The aim is to find the pressure at which Zn3HgS4 (Pm) has a lattice parameter b of 3.80 Å, to within 0.01 Å. I use PBE+D3 in SIESTA 5.4.2. I can run calculations only at the following settings: 0, 1.5, 3, 4.5 and 6 GPa.

My first run is at 3 GPa. It gives 3.84 Å.

Result so far: too high. It is known that pressure usually shortens the lattice parameters, which points to 6 GPa. That run gives 3.79 Å.

It matches the target of 3.80 Å within the tolerance. Search complete.

Exactly 3.80 Å would lie at roughly 5.40 GPa, interpolating between runs.